Among 13 crystals of four elements, we seek a crystal whose volume per atom equals 11.94 Å³ to within 0.50 Å³. Candidates are calculated one after the other with PBE, using SIESTA. For all candidates the mean atomic mass is available in advance. It is listed below.

```
candidate   structure  mean atomic mass (u)
HfIr2WO8         Pmmm                    73
Li3GaIn2O6       C2/m                    35
Zr2Ta2ReW        C2/m                   152
CoNiSiGe         P2_1                    55
Y2Sc3InP6          Cm                    51
ZrHfPb2O6        P4mm                    78
NiPdPt2Ge4         Pm                   106
HfTi2GeO8        P422                    40
Zn4TeSeS2        P3m1                    67
TaAlCoIr         P4mm                   115
Na2MgSiO4          Pc                    20
Cs2MgTiBr6      P-3m1                    82
LaLuTa2O8          P2                    67
```

Among crystals of four elements, a higher mean atomic mass has mostly gone with a larger volume per atom in earlier results, and the choice is made accordingly. The search begins with Zr2Ta2ReW. Its volume per atom is 19.27 Å³. Being above the target, the result points to a crystal with a lower mean atomic mass. For NiPdPt2Ge4, with 106 u, the calculation gives 16.27 Å³. A straight line through the last two results places the target at a mean atomic mass of about 40 u. Of the remaining candidates, HfTi2GeO8 comes nearest (40 u), and it gives 10.27 Å³. The last two results, connected by a straight line, point to a mean atomic mass of about 58 u. The next candidate is therefore CoNiSiGe, whose mean atomic mass of 55 u is closest. Its result is 12.04 Å³. This is the crystal that was looked for, and the search stops here.